At what pressure does the density of CoSi (P2_13) come to 7.00 g/cm³, within 0.01 g/cm³? This is settled by calculations with r2SCAN in VASP. No settings other than 0, 2, 4, 6 and 8 GPa were accessible to the calculations.

At 0 GPa, the first run yields 6.86 g/cm³. Since pressure raises the density and the present value is too low, 4 GPa is the natural next setting. It yields 6.97 g/cm³. By a linear estimate from the last two runs, the target lies at about 5.1 GPa. The nearest setting, 6 GPa, yields 7.02 g/cm³. The target of 7.00 g/cm³ lies between the results for the neighbouring settings 4 GPa and 6 GPa, yet neither comes within the tolerance. The closer is 6 GPa, with 7.02 g/cm³, and a straight line between the two results reaches the target at about 5.2 GPa.